This search looks for the biaxial strain in the (0001) plane that brings the mean nearest-neighbour distance of ZnS (wurtzite) to 2.316 Å within 0.001 Å, using VASP with PBEsol+D3(BJ). The set of settings that can be run is fixed to 0, +1, +2 and +3 %.

At 0 %, the first calculation comes out at 2.299 Å. We know that stretching a crystal usually moves its atoms apart. With the current value too low, the workflow steps to +1 % and obtains 2.308 Å. A straight line through the last two runs reaches the target at about +1.9 %. The nearest available setting is +2 %, which gives 2.313 Å. The last two results, joined by a straight line, point to about +2.6 %. Running at the nearest available setting, +3 %, gives 2.317 Å. Since the value is within the tolerance, the workflow stops at this point.